For Si5GeN8 (Pm), the strain along [010] under uniaxial stress is sought at which the minimum direct gap equals 6.28 eV, with a tolerance of 0.02 eV. The values are obtained from calculations with PBE0@PBE in GPAW 26.7.0. Prior to these calculations, the structures were relaxed with PBE. Calculations can be performed only at the following settings: -1.5, 0, +1.5 and +3 %.

A first calculation is carried out at 0 % and returns 6.35 eV.

The value exceeds the target, but one run gives no indication of the direction to take. A second run at -1.5 % gives 6.40 eV.

Drawing a straight line through the two most recent runs gives an estimate of about +2.1 %. Of the available settings, +1.5 % lies nearest, and the run there gives 6.23 eV.

No available setting reproduces the target of 6.28 eV within the tolerance. It lies between the results for the neighbouring settings 0 % and +1.5 %, of which +1.5 % comes closer, giving 6.23 eV. A straight line through the two results reaches the target at approximately +0.9 %.